## Candidates from crystals that contain nitrogen for a given elastic constant C44

Question: which of 13 crystals that contain nitrogen has an elastic constant C44 of 40 GPa, within 7 GPa? The elastic constant C44 is calculated for one candidate at a time, with GFN1-xTB in tblite 0.8.0.

Known volume per atom values for the candidates, from earlier calculations:

```
candidate   structure  volume per atom (Å³)
In4P3N          P-43m                 24.23
TiVCN          P4/mmm                  8.79
B6AsN5          P-62m                  9.78
B4P3N             R3m                 10.49
Sc2Ga5InN8      P-42m                 11.93
Si5GeN8          R-3m                  9.20
B4As2PN         P-42m                 10.95
Al8As4P3N         R3m                 20.27
Si5SnN8         F-43m                  9.44
B3PN2             R32                 11.98
Al2Ga6As7N       P3m1                 21.98
B4PN3           P-43m                  7.38
Si5CN8            I-4                  9.47
```

Guide for the choice: in earlier results for crystals that contain nitrogen, a larger volume per atom mostly comes with a lower elastic constant C44.

For Al2Ga6As7N, taken first, the elastic constant C44 is 23 GPa.

The result lies below the target. The next candidate therefore has a smaller volume per atom: Al8As4P3N, at 20.27 Å³, which gives 26 GPa.

Linear estimate: target at a volume per atom near 12.29 Å³. Of the remaining candidates, B3PN2 at 11.98 Å³ comes closest. Result: 2 GPa.

The rule of thumb fails for B3PN2: its result lies further off. The volume per atom is only a rough guide. To bring the value up, Si5CN8 is chosen (volume per atom 9.47 Å³, smaller). Result: 137 GPa.

On a linear estimate, the required volume per atom is about 11.27 Å³. The nearest remaining crystal, B4As2PN with 10.95 Å³, gives 175 GPa.

The result for B4As2PN moved away from the target, against the rule of thumb. So the volume per atom is not all that counts. Since the value is too high, a crystal with a larger volume per atom is chosen next. This is Sc2Ga5InN8, with 11.93 Å³, and it gives 41 GPa.

Close enough to 40 GPa, so this crystal is the answer. Stopped after six runs.